Calculations with LDA in SIESTA are used to find the biaxial strain in the (100) plane at which MgSiAs2 (I-42d) has a band gap of 0.94 eV, to within 0.02 eV. Calculations are available for -4.5, -3, -1.5 and 0 % only.

The search is started at −3 %, which gives 1.04 eV. With the value too high and only one run available, the direction is unknown. A second run is therefore made at 0 %, giving 1.24 eV. The target is estimated at about −4.5 % by a straight line through the last two points. A run at −4.5 %, the nearest available setting, gives 0.93 eV. The target is thus met within the tolerance after three runs.